The question is at which strain along [0001] under uniaxial stress the density of Rh (hcp) equals 12.053 g/cm³, to within 0.004 g/cm³. It is answered by PBE calculations carried out in Quantum ESPRESSO 7.5. Runs are available only at the following settings: -1, -0.5, 0, +0.5 and +1 %.

The initial calculation at +0.5 % yields 12.074 g/cm³. As stretching a crystal usually lowers its density, a value that is too high indicates on which side to continue. The next run uses +1 % and yields 12.052 g/cm³. The tolerance is met. No further runs are made. An interpolated estimate for reaching exactly 12.053 g/cm³ is +0.977 %.